# Pressure required for a target basal-plane product of resistivity and mean free path in Y (hcp)

The pressure that brings the basal-plane product of resistivity and mean free path of Y (hcp) to 14.1 ×10⁻¹⁶ Ω m² ± 0.2 ×10⁻¹⁶ Ω m² is sought, using PBE in VASP. Calculations can be set up at 0, 2, 4 and 8 GPa and at no other settings.

The search begins at 0 GPa, with a result of 15.1 ×10⁻¹⁶ Ω m². The first run already used a setting at the end of the range, and its value came out too high. That leaves only the settings on one side of it, so the next run uses 2 GPa. It gives 14.0 ×10⁻¹⁶ Ω m². This is close enough to 14.1 ×10⁻¹⁶ Ω m². The search is complete. Between the runs, interpolation gives about 1.82 GPa for exactly 14.1 ×10⁻¹⁶ Ω m².